# Search among crystals of space group P1 for a target volume per atom

The question is which of 14 crystals of space group P1 has a volume per atom equal to 15.735 Å³ to within 0.600 Å³. Candidates are calculated one after another with r2SCAN, using VASP. For guidance, the previously known mean atomic mass of each candidate is listed.

```
candidate	mean atomic mass (u)
WMoS3O	65.33
ZnCd2HgS4	77.38
Mg2Zn5CdO8	38.49
AlAgTeS	73.63
Zn2CdHg2PbS6	86.99
Zn5CdW2N8	57.44
Cd4HgTe4Se	123.96
Si2GeC	35.20
Nb2PtIrW2Mo2	141.59
TiTaNbCN2	60.29
Be2SiGeAsP3	35.82
Al3InP2O10	26.11
Zn4Sn4Sb2AsP5	75.60
GaAlAs2	61.64
```

The choice is guided by earlier results for crystals of space group P1: in these, the volume per atom is mostly larger where the mean atomic mass is higher.

The search begins with AlAgTeS, which gives 25.606 Å³.

Above target. Selecting a lower mean atomic mass: Al3InP2O10, mean atomic mass 26.11 u, result 10.262 Å³.

Assuming a linear relation between the last two points gives 43.06 u. The remaining candidate closest to this in mean atomic mass is Mg2Zn5CdO8 (38.49 u). Its value is 12.359 Å³.

A straight line through the last two results puts the target at a mean atomic mass of about 58.42 u. Of the remaining candidates, Zn5CdW2N8 (57.44 u) comes nearest. It gives 12.727 Å³.

Since the value falls short of the target, the search moves to a higher mean atomic mass. WMoS3O, at 65.33 u, gives 16.007 Å³.

This crystal is the one sought, and the search ends.